This search looks for the biaxial strain in the (001) plane at which Rb2Pt3S4 (Fmmm) has a volume per atom of 24.43 Å³, within 0.03 Å³. Each run uses PBEsol in VASP. Runs are available only at -3, -2, -1 and 0 %.

The first run, at 0 %, gives 24.68 Å³. The last result was too high. The next setting was chosen on the side indicated by a known effect. That effect is that stretching a crystal usually gives it more volume. With -2 %, the value is 24.22 Å³.

From a straight line through the last two runs, the target lies at about -1.1 %. At -1 %, the nearest setting, the result is 24.45 Å³. The target of 24.43 Å³ is reached within the tolerance. The search ends here after three runs.